A computational search of crystals of four elements for a specified effective electron mass

Using PBE+D3 in CP2K, we calculate the effective electron mass of 13 crystals of four elements in sequence until one reaches 0.397 mₑ within 0.030 mₑ. The table lists the minimum direct gap for every candidate, taken from previous calculations.

<table>
<tr><th>candidate</th><th>structure</th><th>minimum direct gap (eV)</th></tr>
<tr><td>Zn2Cd2SeS3</td><td>Pm</td><td>0.897</td></tr>
<tr><td>AlGaInP3</td><td>P3m1</td><td>0.836</td></tr>
<tr><td>Cs2AgSbBr6</td><td>Fm-3m</td><td>1.944</td></tr>
<tr><td>AlInCu2Te4</td><td>I-4</td><td>0.437</td></tr>
<tr><td>AlGa2InS6</td><td>R3</td><td>0.952</td></tr>
<tr><td>ZnCdSn2O6</td><td>R3</td><td>1.061</td></tr>
<tr><td>KNaAgI3</td><td>Pmm2</td><td>2.254</td></tr>
<tr><td>Mg4SiSnO8</td><td>F-43m</td><td>3.134</td></tr>
<tr><td>SrCa2SnF8</td><td>P4mm</td><td>3.831</td></tr>
<tr><td>AlGaIn2S6</td><td>R3</td><td>1.016</td></tr>
<tr><td>CuCNO</td><td>R3m</td><td>1.886</td></tr>
<tr><td>AlIn3SbP3</td><td>R3m</td><td>0.320</td></tr>
<tr><td>Al2B2AsN3</td><td>Pmm2</td><td>1.146</td></tr>
</table>

For crystals of four elements, a larger effective electron mass has mostly been found together with a larger minimum direct gap, and the selection relies on this.

1. We start with SrCa2SnF8, which gives 1.235 mₑ.
2. The value is too high. Next comes Al2B2AsN3, with a smaller minimum direct gap of 1.146 eV, giving 0.378 mₑ.

No further candidates need to be examined, since this crystal meets the tolerance.